**Finding the biaxial strain in the (0001) plane at which Co3PtSi3Ge (R3) reaches a wanted in-plane stress**

Problem: at which biaxial strain in the (0001) plane does the in-plane stress of Co3PtSi3Ge (R3) reach -4.2 GPa, within 0.7 GPa? I answer this with PET-MAD-S 1.6 calculations in UPET. The settings available to me are -2.4, -1.2, +1.2 and +2.4 %, and nothing in between.

I start at -2.4 %, which gives -6.0 GPa. With the value too low, I use the fact that more stretching needs more tensile stress and pick -1.2 % next. This gives -2.7 GPa. Since -2.4 % and -1.2 % are adjacent settings whose results straddle the target of -4.2 GPa, and both fall outside the tolerance, no setting succeeds. I report -1.2 % as the closest, with -2.7 GPa, and an interpolated estimate of about -1.7 %.